# Searching among crystals of space group P-3m1 for a wanted Young's modulus

The task is to pick, from 9 crystals of space group P-3m1, the one whose Young's modulus is 48.3 GPa within 5.0 GPa. We work through the candidates one by one, using PET-OMat-S in UPET.

The table below lists the volume per atom of each candidate, taken from earlier calculations.

\begin{tabular}{lr}
\hline
candidate & volume per atom (Å³) \\
\hline
CoPdSn2 & 18.878 \\
Ni3RuSi2 & 11.475 \\
Al6Co3AgIr2 & 13.175 \\
Al3NiCu2 & 12.730 \\
Ti3Al2Mo & 16.113 \\
KEuAu2As2 & 26.218 \\
HfRu2N3 & 10.299 \\
MnFe2Ni9 & 11.105 \\
Ni3PdSi2 & 11.852 \\
\hline
\end{tabular}

Earlier results for crystals of space group P-3m1 show that those with a larger volume per atom mostly have a lower Young's modulus. We can use this to guide our choice.

1. Our first calculation is for Ti3Al2Mo, with a result of 134.2 GPa.
2. Too high. The next candidate should have a larger volume per atom, so we take CoPdSn2, at 18.878 Å³, and get 112.2 GPa.
3. The result is above the target. Following the rule of thumb, we move to a larger volume per atom and choose KEuAu2As2 (26.218 Å³), which gives 50.7 GPa.

This is within the tolerance of the target, so this crystal is the one we were looking for.